To determine the strain along [001] under uniaxial stress at which In2Co (Fddd) attains a density of 8.89 g/cm³, within 0.01 g/cm³, a series of r2SCAN calculations was carried out in the unnamed plane-wave code. Calculations are available only at -1.5, -0.75, 0, +0.75 and +1.5 %, so the search is confined to these settings.

Starting at 0 %, the calculation gives 8.86 g/cm³.

It is known that stretching a crystal usually lowers its density. As the result so far was too low, the search continued with -1.5 %, yielding 8.93 g/cm³.

The straight line connecting the two latest results crosses the target at about -0.64 %, and the nearest available choice, -0.75 %, gives 8.89 g/cm³.

This is close enough to the target of 8.89 g/cm³, and the search ended after three runs.